**Finding the share of Ti replaced by V that gives TiN (rock salt) a chosen volume per atom**

The aim here is to find the share of Ti replaced by V that gives TiN (rock salt) a volume per atom of 8.747 Å³ within 0.040 Å³. All calculations were done with PBEsol in VASP 6.6.1. Only 0, 25, 50, 75 and 100 % can be used as settings.

At 25 %, the first calculation yields 9.104 Å³. The value is too high. Since one run alone does not indicate the direction, I tried 75 % next and obtained 8.669 Å³. Since the results at 25 % and 75 % bracket the target, the next run was at 50 %, between the two. It yields 8.881 Å³. I could not find a setting within the tolerance. The target of 8.747 Å³ falls between the results for the adjacent settings 50 % and 75 %. The nearest result is that of 75 %, 8.669 Å³. Linear interpolation between the two gives an estimate of about 66 % for the target.